Picking from crystals that contain magnesium by formation energy

The aim is a crystal with a formation energy of -0.6693 eV/atom, within 0.0800 eV/atom, chosen from 12 crystals that contain magnesium. Candidates are calculated one by one with PBE in VASP. The table below lists the mean nearest-neighbour distance of every candidate, taken from earlier calculations.

```
candidate   structure  mean nearest-neighbour distance (Å)
Mg2CdO3          P3m1                               2.0193
MgCuO2           Ama2                               1.9622
Mg10AlBi           C2                               3.1104
MgZn             R-3m                               2.8856
MgTaNbO6       P4_2nm                               2.0027
Cs2Mg2BiSb       P4mm                               3.2862
Mg3Zn5Te8          Pm                               2.6964
MgAg             R-3m                               2.9285
Mg6Cd2CN       P4/mmm                               2.3774
MgCdSeS            Cm                               2.5251
Mg2ZnHgO4        I4mm                               2.0708
Mg14SiPb         Amm2                               3.0829
```

Earlier results for crystals that contain magnesium show that those with a larger mean nearest-neighbour distance mostly have a higher formation energy. I use this to guide my choice.

1. I start with Mg2ZnHgO4, whose formation energy comes out at -1.6186 eV/atom.
2. Since the value lies below the target, I choose a crystal with a larger mean nearest-neighbour distance. This is MgCdSeS (2.5251 Å), which gives -0.9680 eV/atom.
3. Drawing a straight line through the two latest points, I expect the target at a mean nearest-neighbour distance of about 2.7337 Å. I take Mg3Zn5Te8, at 2.6964 Å, the nearest one left, and obtain -0.5663 eV/atom.

So the search finds nothing. My results, read together with the rule behind the search, put the wanted mean nearest-neighbour distance between 2.5251 Å and 2.6964 Å, yet I have no untried candidate in that range. For reference, the closest value was the one for Mg3Zn5Te8, -0.5663 eV/atom.